# Finding the biaxial strain in the (001) plane that gives AlGaO3 (Cm) a chosen band gap

At which biaxial strain in the (001) plane does the band gap of AlGaO3 (Cm) come to 4.70 eV? The tolerance is 0.01 eV. To answer this, I ran HSE06@PBE calculations in GPAW. Before these calculations, all structures were relaxed with PBE. Results can be computed for -0.5, 0, +0.5 and +1 %, but not for any other setting.

The first run, at 0 %, gives 4.76 eV. This value is too high. One run does not show which way to go. So a second run is made at +0.5 %. It gives 4.70 eV. The target of 4.70 eV is met within the tolerance. The search took two runs.